A survey of crystals of space group I-42m in search of a wanted band gap

We want to find, among 9 crystals of space group I-42m, one whose band gap is 1.812 eV to within 0.070 eV. Each candidate is calculated in turn with HSEsol in VASP. Before these calculations, all structures were relaxed with r2SCAN. Below we list the mean atomic mass of all candidates, which is already known.

| candidate | mean atomic mass (u) |
|---|---|
| YAlIn2N4 | 50.19 |
| MgAg2SnS4 | 60.87 |
| CdAg2GeTe4 | 113.90 |
| MgAg2SnSe4 | 84.33 |
| ZnIn2SnSb4 | 112.60 |
| MgAg2SnTe4 | 108.64 |
| CoCu2PbSe4 | 88.64 |
| CoCu2SiS4 | 42.79 |
| Au3PTe4 | 141.54 |

The choice is guided by a trend seen in earlier results for crystals of space group I-42m: a higher mean atomic mass mostly comes with a smaller band gap. Starting with MgAg2SnTe4, we obtain 0.733 eV. The result is too low. Following the rule of thumb, we pick MgAg2SnS4, which has a lower mean atomic mass of 60.87 u, and obtain 1.549 eV. The last two results, taken along a straight line, point to a mean atomic mass of about 45.47 u. Among those left, CoCu2SiS4 with 42.79 u is nearest, and it gives 1.798 eV. That settles the search: this crystal is the one that was looked for.